# Searching boron interstitials for a wanted defect formation energy

Here it is shown how one of 11 boron interstitials can be found with a defect formation energy within 0.1 eV of −0.5 eV. Each calculation is made with MACE-MPA-0 in MACE and covers a single candidate.

From earlier calculations, the maximum shift of a host atom is already available for every candidate. These values are shown below.

```
candidate  crystal structure                            defect  max. shift of a host atom (Å)
NaIn2                 P6/mmm  B interstitial, cell of 37 atoms                          0.111
CoNi3Si8                Pmmm  B interstitial, cell of 25 atoms                          0.499
HfB2                  P6/mmm  B interstitial, cell of 25 atoms                          0.693
Hf5C2N3                 R-3m  B interstitial, cell of 31 atoms                          0.435
Sc2AlSi2              P4/mbm  B interstitial, cell of 31 atoms                          0.106
Ti6NO                  P-31c  B interstitial, cell of 65 atoms                          0.038
Ni3Pt             Cu3Au type  B interstitial, cell of 33 atoms                          0.104
MgScB4                  Pmmm  B interstitial, cell of 25 atoms                          0.723
BaAl9Fe2              P6/mmm  B interstitial, cell of 25 atoms                          0.445
LiZnPt6               P4/mmm  B interstitial, cell of 33 atoms                          0.275
AuSn               NiAs type  B interstitial, cell of 33 atoms                          1.085
```

For boron interstitials, the maximum shift of a host atom and the defect formation energy have mostly risen together in earlier results: a larger maximum shift of a host atom went with a higher defect formation energy. The next candidate is chosen on this basis.

1. The calculation is first made for the B interstitial in Hf5C2N3, giving 3.3 eV.
2. A smaller maximum shift of a host atom should bring the value down, so the B interstitial in Ti6NO is chosen, with 0.038 Å. Its result is −0.5 eV.

With this crystal the target is reached, so no further candidates need to be calculated.